Which biaxial strain in the (010) plane gives GaH3NF3 (Aem2) a minimum direct gap of 5.512 eV, within 0.004 eV? Runs with PBEsol in VASP settle the question. Calculations are available only at the following settings: 0, +0.75, +1.5 and +2.25 %.

The search begins at 0 %, with a result of 5.537 eV. Because the first setting lay at the limit of the range and the value came out too high, only one side is left to search. The run at +1.5 % gives 5.511 eV. This is within the tolerance, which ends the search after two runs.